Among 8 crystals of space group P-42_1m, the aim is one with a minimum direct gap of 1.2 eV, within 0.1 eV. Candidates are calculated one after another with LAK in VASP. The structures used here were relaxed beforehand with r2SCAN.

Below is the mean atomic mass of each candidate, which is already known.

| candidate | mean atomic mass (u) |
|---|---|
| YAgTe2 | 112.99 |
| Sr2MgSi2O7 | 30.64 |
| MgTaNbO6 | 43.79 |
| Sr2MgSn2O7 | 45.75 |
| SnSiO4 | 35.13 |
| Ba2MgGe2O7 | 46.35 |
| Ba2ZnGe2O7 | 49.77 |
| Sr2MgGe2O7 | 38.07 |

Earlier results for crystals of space group P-42_1m point to a rule that holds for most of them: a higher mean atomic mass goes with a smaller minimum direct gap. The candidates were picked on that basis.

1. The search begins with Ba2ZnGe2O7, whose minimum direct gap is 3.9 eV.
2. Above the target. YAgTe2 has a higher mean atomic mass, 112.99 u, and gives 1.2 eV.

This is the crystal I was looking for, so the search ends here.